**Finding a wanted band gap among crystals that contain hafnium**

The search covers 10 crystals that contain hafnium. The goal is a band gap of 1.7 eV within 0.1 eV, calculated for each candidate in turn with HSE06@PBE in GPAW. You start from structures that were already relaxed with PBE+D3(BJ). The mean atomic mass is known for all candidates and appears in the following table.

```
candidate   structure  mean atomic mass (u)
HfPt2Se6         C2/m                 115.8
ZrHf2Se2S4       C2/m                  81.6
HfSn3S8          P2/m                  65.9
HfSnSe4          C2/m                 102.2
ZrHf3S8          C2/m                  73.6
ZrHfSe4        P2_1/m                  97.6
ZrHf2S6         P-31m                  71.2
ZrHfBr3Cl5         P1                  68.7
ZrHfCl8           P-1                  55.3
Zr3HfSe6S2         Pm                  82.5
```

For crystals that contain hafnium, previous calculations show that mean atomic mass and band gap mostly move in opposite directions. A higher mean atomic mass thus points to a smaller band gap, and we choose accordingly. The search begins with HfSnSe4. The calculation yields a band gap of 1.0 eV. Since the value falls short of the target, ZrHfSe4 comes next, with a lower mean atomic mass of 97.6 u. It gives 0.9 eV. With ZrHfSe4, the value moves the wrong way. The mean atomic mass does not tell the whole story, so you keep searching. To raise the value, you take Zr3HfSe6S2, with a lower mean atomic mass (82.5 u), and obtain 1.0 eV. The result lies below the target. You move to a lower mean atomic mass and pick ZrHf2S6 (71.2 u), which yields 1.7 eV. The value is close enough to 1.7 eV, so this crystal is the answer.